I wanted to know at which pressure the mean nearest-neighbour distance of Ag4AsF (R-3m) would come to 2.4275 Å, within 0.0030 Å. This was worked out with PBEsol calculations in VASP. We were able to run the calculations at 0, 2.5, 5 and 10 GPa and at no other settings.

I started at 0 GPa, which gave 2.4599 Å.

At this point the value was too high. From physics, pressure usually brings the atoms closer together. Following this, 2.5 GPa was run next and gave 2.4428 Å.

The last two runs, joined by a straight line, pointed to about 4.7 GPa. Since the nearest available setting was 5 GPa, the run was made there. It gave 2.4277 Å.

This result was close enough to the target of 2.4275 Å, and the search was stopped after three runs.